# Searching crystals that contain phosphorus for a given density

The question here is which of 12 crystals that contain phosphorus has a density of 4.835 g/cm³, within 0.090 g/cm³. We calculate the density one candidate at a time with PET-MAD-S 1.6+D3(BJ) in UPET. For every candidate we already know the mean atomic mass, listed below.

| candidate | mean atomic mass (u) |
|---|---|
| Al2Ga2AsP3 (Amm2) | 45 |
| GePbAsP (R3m) | 96 |
| AlGa3SbAs2P (Pm) | 67 |
| AsPBr4N2 (Cm) | 57 |
| ZnPS3 (C2/m) | 39 |
| Ga7Sb4P3 (R3m) | 76 |
| Al3As2P (Cc) | 44 |
| GaInSbP (Pmm2) | 84 |
| InB5PN5 (Cm) | 22 |
| P2S3 (P2_1/c) | 32 |
| SrPbPI (Pmm2) | 113 |
| InB3P2N2 (P2_1/m) | 30 |

To choose the next candidate, we lean on earlier results for crystals that contain phosphorus, which show that those with a higher mean atomic mass mostly have a higher density. The first candidate is P2S3, which gives 2.327 g/cm³. With the value below the target, GePbAsP is tried next for its higher mean atomic mass of 96 u. The result is 5.438 g/cm³. From the last two results, a straight line says we need a mean atomic mass of roughly 84 u. Among the remaining crystals, GaInSbP is nearest with 84 u. Its result is 5.266 g/cm³. If we draw a straight line through the last two points, the target sits near a mean atomic mass of 54 u. The nearest remaining candidate is AsPBr4N2, at 57 u, which gives 3.371 g/cm³. A straight line through the last two results puts the target at a mean atomic mass of about 78 u. Of the crystals left, Ga7Sb4P3 comes closest with 76 u, and it gives 5.139 g/cm³. Linearly, the last two results point to a mean atomic mass near 73 u. The closest candidate still open is AlGa3SbAs2P at 67 u, which gives 4.824 g/cm³. This is the one, so we stop the search here.